Using Quantum ESPRESSO 7.5 with PBEsol, we screen 10 crystals that contain fluorine one by one for a maximum zone-centre phonon frequency without LO shift of 571 cm⁻¹ within 10 cm⁻¹. Previously calculated bulk moduli of the candidates are given below.

```
candidate                  bulk modulus (GPa)
GaF3 (R-3c)                              38.0
ZrIn2F6 (C2/m)                           14.4
CdPtF6 (R-3)                             29.6
NaHF2 (I4/mcm)                           38.8
LiF (wurtzite)                           54.5
Cs2GeF6 (Fm-3m)                          17.1
Cd2HgF6 (Immm)                          106.0
RbZnF3 (cubic perovskite)                79.3
NaAsF6 (R-3)                              7.3
CaCdF4 (Cmmm)                            75.8
```

The choice is guided by earlier results for crystals that contain fluorine: those with a higher bulk modulus mostly have a lower maximum zone-centre phonon frequency without LO shift.

We start with NaAsF6, whose maximum zone-centre phonon frequency without LO shift comes out as 669 cm⁻¹.

To lower the result, the next candidate has a higher bulk modulus: ZrIn2F6 at 14.4 GPa, yielding 565 cm⁻¹.

This is the crystal sought, found after two runs.